For Ga4As3P (Amm2), we look for the share of Ga replaced by Al that gives a lattice parameter a of 3.9661 Å within 0.0007 Å. Each run is a calculation with PET-OMAD-S in UPET 0.3.1. Calculations can be carried out only at the following settings: 0, 12.5, 50, 87.5 and 100 %.

We begin at 100 % and obtain 3.9784 Å.
An initial value above the target, obtained at the limit of the range, left settings on only one side to try. Next was 50 %: 3.9737 Å.
The last step went in the right direction but not far enough, so the next run is made further on, at 12.5 %. It gives 3.9664 Å.
The result falls within the tolerance, and the search stops after three runs.